# Finding the biaxial strain in the (001) plane that brings Fe9CoPt2 (C2/m) to a chosen mean nearest-neighbour distance

At which biaxial strain in the (001) plane does the mean nearest-neighbour distance of Fe9CoPt2 (C2/m) reach 2.443 Å, within 0.001 Å? Calculations with EAM in LAMMPS 22 Jul 2025 answer this. We can compute the crystal only at 0, +1.5, +3 and +4.5 %.

The search opens at 0 % with a result of 2.446 Å. No setting lies past the first one, and that first run gives a value that is too high. The search therefore turns to the remaining side and tries +1.5 %, which produces 2.445 Å. A straight line through the last two runs reaches the target at about +4.5 %. The nearest available setting is +4.5 %, and it gives 2.432 Å. With +1.5 % and +4.5 % on either side of the target, we choose +3 % between them and obtain 2.439 Å. Neither +1.5 % nor +3 % hits the target within the tolerance, although these neighbouring settings bracket 2.443 Å. The closest result belongs to +1.5 %, at 2.445 Å. Drawing a straight line between the two gives an estimate of about +2.0 % for where the target lies.

The table that follows brings the runs together in the order in which we performed them.

```
strain (%)  mean nearest-neighbour distance (Å)
0                                         2.446
1.5                                       2.445
4.5                                       2.432
3                                         2.439
```